**Finding a prescribed minimum direct gap within crystals that contain sulfur**

We look among 16 crystals that contain sulfur for one with a minimum direct gap of 5.2 eV, within 0.2 eV. The candidates are calculated one after the other with r2SCAN+rVV10, using VASP. For each candidate, the formation energy is already known from previous calculations. These values are collected below.

```
candidate   structure  formation energy (eV/atom)
BS               R-3m                       −0.54
GeSnS4          P-3m1                       −0.43
ZrSeS            P3m1                       −1.72
WSeS            P-6m2                       −0.77
GePS3              Pc                       −0.36
Sn3SO6           Cmcm                       −1.49
Na2AlGaS4         I-4                       −1.32
B2S3           P3_121                       −0.44
Tl3AsSeS2          Cm                       −0.41
Sb2TeSeS          R3m                       −0.25
BeS             P-3m1                       −1.15
BeS          wurtzite                       −1.27
Sn8Te3Se4S         Pm                       −0.39
TiSn2Se3S3         Cm                       −0.76
MoSnS4          P-6m2                       −0.57
PtSnSe2S2          Pm                       −0.50
```

Since earlier results for crystals that contain sulfur show the minimum direct gap mostly to be smaller when the formation energy is higher, the candidates are chosen with this in mind.

The search begins with B2S3, for which the calculation gives 2.5 eV.

Since the value falls short of the target, the next candidate should have a lower formation energy. This is BeS (wurtzite), at −1.27 eV/atom, which yields 5.6 eV.

From the last two results, a straight line suggests a formation energy of about −1.16 eV/atom. The remaining candidate closest to this is BeS (P-3m1) (−1.15 eV/atom), giving 5.2 eV.

That matches the target, 5.2 eV, and the search ends here.